Finding the biaxial strain in the (100) plane that gives TaNbV2O10 (Pm) the minimum direct gap we want

Our goal here is a minimum direct gap of 2.017 eV for TaNbV2O10 (Pm), within 0.020 eV. We vary the biaxial strain in the (100) plane and calculate each setting with PBEsol in the unnamed code. The settings we can actually compute are -2.4, -1.2, 0, +1.2 and +2.4 %, and that is the full list.

We start at 0 % and get 1.886 eV.

That is too low, and one run doesn't tell us which way to go, so we try -2.4 % next, which gives 2.167 eV.

If we draw a straight line through the last two points, it reaches the target near -1.1 %. We run the closest available setting, -1.2 %, and get 2.029 eV.

We are within the tolerance now, so we can stop. In total it takes three runs.